This search looks among 11 crystals of space group P-6m2 for one whose maximum zone-centre phonon frequency without LO shift is 269.13 cm⁻¹ within 20.00 cm⁻¹, calculating candidates one by one with PET-OMat-S in UPET. Values of the mean nearest-neighbour distance from earlier calculations are available for all candidates and appear in the table that follows.

```
candidate   mean nearest-neighbour distance (Å)
ZrTaInC                                   2.446
Sr2AgAuP2                                 2.793
DyFePd4                                   2.710
WMoN2                                     2.177
Ti7Nb2                                    2.717
Al6NiRu                                   2.494
NaLi2CuS2                                 2.582
Ta2Nb2CrN5                                2.197
V2CN                                      1.979
Ta6AlSiC4                                 2.291
TiNiPd2Ge2                                2.574
```

For crystals of space group P-6m2, earlier results indicate that the maximum zone-centre phonon frequency without LO shift is mostly lower where the mean nearest-neighbour distance is larger, and the search made use of this.

The first candidate is Sr2AgAuP2, whose maximum zone-centre phonon frequency without LO shift comes out as 231.49 cm⁻¹. The result is below the target, so DyFePd4, with a smaller mean nearest-neighbour distance of 2.710 Å, is calculated next and gives 270.59 cm⁻¹. This crystal therefore meets the target of 269.13 cm⁻¹, which completes the search after two runs.